# Search among crystals that contain carbon for a target minimum direct gap

The question was which of 10 crystals that contain carbon came to a minimum direct gap of 9.3 eV, within 0.1 eV. Candidates were calculated one after the other with G0W0@PBEsol in VASP. Geometry: relaxed with PBEsol prior to the calculations recorded here. Listed below is the mean atomic mass of each candidate, known in advance.

| candidate | structure | mean atomic mass (u) |
|---|---|---|
| HfC | zinc blende | 95.25 |
| SiC | Pnnm | 20.05 |
| CdCN2 | R-3m | 38.11 |
| MgC2 | C2/c | 16.11 |
| Al4C3 | R-3m | 20.57 |
| SrC2 | C2/c | 37.21 |
| SiC | zinc blende | 20.05 |
| GeC | zinc blende | 42.32 |
| Ge3C5 | P-43m | 34.74 |
| CO2 | P3_221 | 14.67 |

For crystals that contain carbon, earlier results showed mean atomic mass and minimum direct gap moving in opposite directions: where the mean atomic mass was higher, the minimum direct gap was mostly smaller. The candidates were chosen accordingly.

Started with Al4C3, which gave 2.8 eV.

Too low, so a crystal with a lower mean atomic mass was taken next: CO2 (mean atomic mass 14.67 u). It gave 9.3 eV.

That matched the target of 9.3 eV within the tolerance, and the search among crystals stopped here.